For ZnCd5O6 (P-3m1) I looked for the pressure that gives a band gap of 0.391 eV, accepting a deviation of up to 0.010 eV. The calculations were done with r2SCAN in VASP. For this check, calculations are possible at 0, 5, 10 and 20 GPa only, and I cannot add intermediate settings.

The first run, at 0 GPa, gives 0.156 eV. I began at one end of the available settings. The value was too low, so the only settings left to try were on one side, and I continued with 10 GPa. It gave 0.283 eV. The straight line through the last two results meets the target at about 18.5 GPa. At 20 GPa, the closest setting, the result is 0.387 eV. That meets the target within tolerance. I ended the search after three runs.

The complete run log, in order of execution, is as follows.

```
pressure (GPa)  band gap (eV)
0                       0.156
10                      0.283
20                      0.387
```